The aim was to find, among 14 films with (001) faces, a crystal with a work function of 4.41 eV within 0.10 eV. Calculations used PBE in SIESTA 5.4.2, one candidate after another.

The candidates and their mean nearest-neighbour distance, taken from earlier calculations, are given below.

<table>
<tr><th>candidate</th><th>crystal structure</th><th>film</th><th>mean nearest-neighbour distance (Å)</th></tr>
<tr><td>CaSi(001)</td><td>Cmcm</td><td>9.7 Å</td><td>2.7637</td></tr>
<tr><td>In(001)</td><td>fcc</td><td>9.5 Å</td><td>3.3720</td></tr>
<tr><td>Sr2AuC(001)</td><td>Cmcm</td><td>12.5 Å</td><td>2.7453</td></tr>
<tr><td>Sr3La3S2I10(001)</td><td>–</td><td>9 Å, S at the surface</td><td>3.1252</td></tr>
<tr><td>Mo(001)</td><td>bcc</td><td>11.1 Å</td><td>2.6814</td></tr>
<tr><td>Al4Ni3(001)</td><td>C2/m</td><td>9.0 Å</td><td>2.4114</td></tr>
<tr><td>Co2Ni2Cu(001)</td><td>–</td><td>12 Å, Co at the surface</td><td>2.4292</td></tr>
<tr><td>CoNi2CuRu(001)</td><td>–</td><td>12 Å, Ru at the surface</td><td>2.4544</td></tr>
<tr><td>RbBaAg2O4(001)</td><td>–</td><td>9 Å, Rb at the surface</td><td>2.2028</td></tr>
<tr><td>Cu2Ru(001)</td><td>I4/mmm</td><td>5.8 Å</td><td>2.5579</td></tr>
<tr><td>W2Mo(001)</td><td>I4/mmm</td><td>4.7 Å</td><td>2.6738</td></tr>
<tr><td>Na(001)</td><td>Pm-3n</td><td>10.8 Å</td><td>3.3748</td></tr>
<tr><td>BaSi(001)</td><td>Cmcm</td><td>6.2 Å</td><td>2.8990</td></tr>
<tr><td>Ni2Pt4Mo3(001)</td><td>–</td><td>12 Å, Ni at the surface</td><td>2.6345</td></tr>
</table>

For films with (001) faces, earlier results show that the work function is mostly smaller where the mean nearest-neighbour distance is larger. The search made use of this. The first candidate is CaSi(001). Its work function is 3.05 eV. To raise the result, we chose RbBaAg2O4(001), whose mean nearest-neighbour distance is smaller (2.2028 Å). This gives 4.44 eV. It is therefore the crystal we were looking for. The search took two runs.